At which strain along [001] under uniaxial stress does the volume per atom of ZnSi2GeN4 (I-4) come to 11.54 Å³? We accept results within 0.01 Å³. The calculations use MACE-MPA-0 in MACE 0.3.16. Only the following settings are possible for the runs: -3, -2, -1 and 0 %.

We begin with a run at 0 %. It gives 11.58 Å³.

The value so far is too high. We know that stretching a crystal usually gives it more volume. So the next run used −2 %. It gave 11.50 Å³.

A straight line through the last two runs reaches the target at about −1.0 %. The nearest setting we can use is −1 %. It gives 11.54 Å³.

This is within the tolerance, and the search is finished.